Search for a target band gap among crystals of space group R3m

To find which of 9 crystals of space group R3m had a band gap of 1.151 eV (tolerance 0.050 eV), I calculated the band gap candidate by candidate using VASP with r2SCAN+rVV10. The crystal structures had been relaxed with PBEsol before these calculations. The mean atomic mass of each candidate was already known and is listed below.

```
candidate    mean atomic mass (u)
Co3PtRh                      95.0
TaSiC2                       58.3
Si5Ge2                       40.8
GaAlP2                       39.7
ZrSi3C4                      27.9
GaAlSb2                      85.1
Cd3Hg4Se3S4                 107.5
GaAlAs2                      61.6
Zr2Nb2MoN5                   53.4
```

Among crystals of space group R3m, earlier results showed mean atomic mass and band gap mostly moving in opposite directions: a higher mean atomic mass usually meant a smaller band gap. This guided the choice. The search began with Co3PtRh, for which I got 0.000 eV. The result fell short, so the next pick was Zr2Nb2MoN5, which has a lower mean atomic mass (53.4 u). That gave 0.000 eV. That was too low, so I took a crystal with a lower mean atomic mass next: GaAlP2, with a mean atomic mass of 39.7 u. It gave 1.835 eV. The last two points, on a straight line, pointed to a mean atomic mass of about 44.8 u. Among the remaining crystals, Si5Ge2 with 40.8 u was closest. It gave 0.587 eV. No untried candidate had a mean atomic mass between 39.7 u and 40.8 u, which is where the results and the search rule placed the crystal we were after. I closed the search at that point. The closest value came from Si5Ge2, at 0.587 eV.